Reaching a chosen volume per atom in NaSr2LaTi4O12 (P-42m) by adjusting the biaxial strain in the (001) plane

For NaSr2LaTi4O12 (P-42m), the biaxial strain in the (001) plane giving a volume per atom of 11.860 Å³ within 0.020 Å³ is sought through PET-OMat-S calculations in UPET. We considered exclusively the values -1.6, -0.8, 0, +0.8 and +1.6 %.

The first run, at 0 %, gives 12.028 Å³.

At this stage the result is too high. It is known that stretching a crystal usually gives it more volume. The search therefore moves to −1.6 %, which yields 11.788 Å³.

The linear estimate from the last two runs is about −1.12 %. At −0.8 %, nearest to it, the result is 11.906 Å³.

No setting meets the tolerance. The target of 11.860 Å³ lies between the results for the neighbouring settings −1.6 % and −0.8 %, yet neither is close enough. The closest is −0.8 %, with 11.906 Å³. A straight line between the two results reaches the target at about −1.11 %.